This example shows how to search for the share of Te replaced by S that brings the mean nearest-neighbour distance of Sb4Te3Se3 (C2/m) to 2.88 Å, within 0.01 Å. Each run is a PET-MAD-S 1.6+D3(BJ) calculation in UPET. We are limited to a fixed set of settings here, namely 0, 33.3, 66.7 and 100 %, so no other values can be chosen.

A first run at 66.7 % returns 2.75 Å. This is below the target. To see which way to move, we need a second run, so we try 33.3 % and get 2.79 Å. Since the last step did not go far enough, we carry on in the same direction to 0 % and obtain 2.88 Å. This is within the tolerance, so we can stop. At 0 % we have 2.88 Å, after three runs in total.